r2SCAN calculations in VASP locate the biaxial strain in the (010) plane that gives W3Si4Ge2 (Fmm2) a volume per atom of 13.6 Å³, within 0.1 Å³. The available runs cover -1.6, -0.8, 0, +0.8 and +1.6 % and no settings in between.

A first calculation at 0 % returns 14.0 Å³. The current result is too high, and stretching a crystal usually gives it more volume. The search therefore tries -1.6 % next and obtains 13.6 Å³. That meets the target of 13.6 Å³ within the tolerance, and the search stops.